The task is to find, among 13 crystals that contain silicon, a crystal whose maximum zone-centre phonon frequency without LO shift is 297 cm⁻¹. A deviation of 30 cm⁻¹ is allowed. The calculations use SevenNet-0 in SevenNet 0.13.0, one crystal after another.

Earlier calculations give the mean nearest-neighbour distance of each candidate. They are listed below.

| candidate | mean nearest-neighbour distance (Å) |
|---|---|
| SiGe5P8 (Pm) | 2.322 |
| Al3Si5N9O (Pbcm) | 1.735 |
| TiSi2SnO8 (Immm) | 1.841 |
| ZrHfSi2 (Pmc2_1) | 2.598 |
| Ni3IrSi3Ge (Pm) | 2.350 |
| LaLuSi2O7 (C2) | 1.760 |
| PtIrSiGe (Pm) | 2.456 |
| Zn4SiGeO8 (I-4) | 1.793 |
| Co3PdSi8 (Cmmm) | 2.318 |
| Ba2SiN2Cl2 (C2/m) | 2.399 |
| FeSiGe (Ima2) | 2.403 |
| PdPtSiGe (P2_1/m) | 2.469 |
| HfSi2C3 (P3m1) | 1.944 |

What do earlier results tell us? For crystals that contain silicon, the maximum zone-centre phonon frequency without LO shift is mostly lower when the mean nearest-neighbour distance is larger. We pick candidates with this in mind. The search begins with TiSi2SnO8, which gives 854 cm⁻¹. This is too high. So we pick a crystal with a larger mean nearest-neighbour distance: Ni3IrSi3Ge, with 2.350 Å. It gives 375 cm⁻¹. A linear estimate from the last two results gives a mean nearest-neighbour distance of about 2.433 Å. Among the crystals left, PtIrSiGe is nearest, at 2.456 Å. There we get 342 cm⁻¹. The result lies above the target. So we turn to PdPtSiGe, which has a larger mean nearest-neighbour distance of 2.469 Å. Its value is 314 cm⁻¹. So this is the crystal we wanted. The search took four runs.